The aim is to find the pressure at which Al (P6_3/mmc) has a lattice parameter c of 9.255 Å, within 0.010 Å. The lattice parameter c is calculated with PET-OMAD-S in UPET 0.3.1. The available settings are limited to 0, 1.5, 3 and 6 GPa.

At 0 GPa, the first run yields 9.348 Å. Given that pressure usually shortens the lattice parameters and that the present value is too high, the next run uses 3 GPa. Its result is 9.235 Å.

With the target bracketed by the runs at 0 GPa and 3 GPa, the next setting is 1.5 GPa, which gives 9.292 Å. The search ends without a match. Settings 1.5 GPa and 3 GPa are neighbours and bracket 9.255 Å, yet both results fall outside the tolerance. The nearest result is 9.235 Å, from 3 GPa, and a straight line between the two gives the target at roughly 2.5 GPa.